The task is to find the biaxial strain in the (0001) plane that gives AlAs (wurtzite) a density of 3.438 g/cm³, to within 0.010 g/cm³. The density is calculated with SevenNet-0 in SevenNet. The settings open to calculation are -3, -1.5, 0, +1.5 and +3 %.

At +1.5 %, the calculation yields 3.514 g/cm³. At this stage the value is too high. Because stretching a crystal usually lowers its density, the search moves to +3 %. The result is 3.442 g/cm³. This value is close enough to the target of 3.438 g/cm³. No further run is needed.